This section reports on a search for the biaxial strain in the (0001) plane at which ZrVSe2S2 (P-3m1) attains a maximum atomic spin moment of 1.253 μB, with a tolerance of 0.007 μB. All runs use PBE+D3(BJ) in GPAW. Runs are possible at -1.5, 0, +1.5 and +3 % and at no other settings.

The initial run was made at 0 % and produced 1.159 μB. To determine the direction of change, given that the value is too low, a second run was made at -1.5 %. It produced 1.112 μB. A linear estimate from the last two results places the target at about +3.0 %. The run was made at +3 %, the closest setting available, and yielded 1.253 μB. The search is therefore complete, having required three runs in total.